Target: a density of 6.303 g/cm³ for CdHgS2 (P-4m2), to within 0.004 g/cm³. Variable: strain along [110] under uniaxial stress. Calculations: Stillinger-Weber, LAMMPS 22 Jul 2025. Calculations are available only at -2, -1, 0, +1 and +2 %.

The search begins at 0 % with a result of 6.266 g/cm³. It is known that stretching a crystal usually lowers its density. As the value so far is too low, the search continued with -1 %. The result was 6.289 g/cm³.

The straight line through the previous two results meets the target at roughly -1.6 %, so the next run is at -2 %, the closest setting available. It gives 6.311 g/cm³. Between the adjacent settings -2 % and -1 % the result passes the target 6.303 g/cm³, but neither value is within the tolerance. The nearest result belongs to -2 % and is 6.311 g/cm³. Interpolating linearly, the target would be reached at about -1.6 %.